# Selecting from crystals that contain yttrium by volume per atom

Among 15 crystals that contain yttrium, we look for a volume per atom of 23.996 Å³, allowing a tolerance of 0.800 Å³. The volume per atom is computed with MACE-MPA-0 in MACE 0.3.16, one candidate at a time. The mean atomic mass of each candidate is already known and is listed below.

```
candidate            mean atomic mass (u)
LaYN2 (P4/mmm)                       64.0
La2YSc3O9 (P-3m1)                    43.0
Y4BiSb3 (Pm-3m)                     116.2
YSc4AlN6 (Cm)                        31.6
Y2Sc2Ga2InN7 (Imm2)                  44.3
LaYSc2O6 (R3)                        41.4
YAlP2 (P3m1)                         44.5
Y2O3 (Pccn)                          45.2
YRu2P2 (I4/mmm)                      70.6
YAuSn (P6_3mc)                      134.9
Y2Sc3Al3N8 (Cm)                      31.6
YRe2GeC (Cmcm)                      109.2
YBi2 (Cmce)                         169.0
Y6MoO12 (R-3)                        43.2
Na2YAgBr6 (Fm-3m)                    72.2
```

Earlier results for crystals that contain yttrium show that those with a higher mean atomic mass mostly have a larger volume per atom. This tendency guides the choice among the candidates. We start with La2YSc3O9, which gives 13.546 Å³. This is too low, so a crystal with a higher mean atomic mass comes next: YRe2GeC, whose mean atomic mass is 109.2 u. It gives 16.211 Å³. With the result below the target, we continue with YBi2, whose mean atomic mass is higher at 169.0 u. It gives 30.689 Å³. A linear estimate from the last two results places the target near a mean atomic mass of 141.4 u. The closest remaining candidate is YAuSn (134.9 u), which yields 24.052 Å³. This value agrees with the target of 23.996 Å³ within the tolerance, so this crystal is the one looked for.